# Share of Zr replaced by V as a control parameter for the bulk modulus of ZrB2 (P6/mmm)

For ZrB2 (P6/mmm), the share of Zr replaced by V required to bring the bulk modulus to 256.9 GPa, within 2.0 GPa, was established by a series of PBEsol calculations with VASP. The search is limited to the values 0, 33.3, 66.7 and 100 %, at which calculations can be performed.

The search was started at 100 %, where 299.6 GPa was found. The first run sat at the edge of the available settings and exceeded the target. The search therefore moved inward to 66.7 %, where the result was 271.8 GPa. A linear estimate based on the last two results places the target near 49 %. The closest available setting is 33.3 %, at which 257.6 GPa was obtained. Agreement within the tolerance was thereby reached after three runs, and the search was ended.

A complete list of the runs, given in the order of execution, is provided in the table below.

| share replaced (%) | bulk modulus (GPa) |
|---|---|
| 100 | 299.6 |
| 66.7 | 271.8 |
| 33.3 | 257.6 |